The aim is to find the strain along [0001] under uniaxial stress that brings the mean nearest-neighbour distance of Si3N4 (P31c) to 1.734 Å within 0.001 Å, using PET-OMat-S+D3(BJ) calculations performed in UPET. The available runs are restricted to the settings -2.4, -1.2, 0, +1.2 and +2.4 %.

The initial run is made at -2.4 % and gives 1.721 Å. It is known that stretching a crystal usually moves its atoms apart. With the present value too low, the appropriate next setting is 0 %, and it gives 1.731 Å. A straight line through the last two runs reaches the target at about +0.7 %. The nearest available setting is +1.2 %, which gives 1.734 Å. The value is within the tolerance of the target, so the search stops here, after three runs in total.